### Which of the crystals of three elements has the wanted density

The aim is to find, among 12 crystals of three elements, one with a density of 2.430 g/cm³, within 0.400 g/cm³. Candidates are calculated one at a time with PBE in VASP.

The mean atomic mass of each candidate is already known and is listed below.

```
candidate         mean atomic mass (u)
Ge3PbO8 (Cmmm)                      46
Na2LiF3 (P-3m1)                     18
Zn3CdO4 (Pm-3m)                     47
ZrSi5N8 (Pm)                        25
BaPbF4 (R-3m)                       70
SiGe3O8 (P3m1)                      31
HfTi3O8 (I-42m)                     38
Ta3Mn3Sb2 (Pmm2)                   119
Cd5Se2S3 (R3m)                      82
YTaS2 (R-3m)                        83
TaNb2C3 (I4/mmm)                    67
Ni3Au3Sn2 (Pmm2)                   126
```

For crystals of three elements, earlier results indicate that the density is mostly higher where the mean atomic mass is higher, which informs the choice of candidate.

Starting with Ge3PbO8, the density comes out as 7.012 g/cm³.

Since the result is too high, Na2LiF3 is chosen for its lower mean atomic mass (18 u). It gives 2.671 g/cm³.

Here the result falls within the tolerance, identifying this crystal as the one looked for.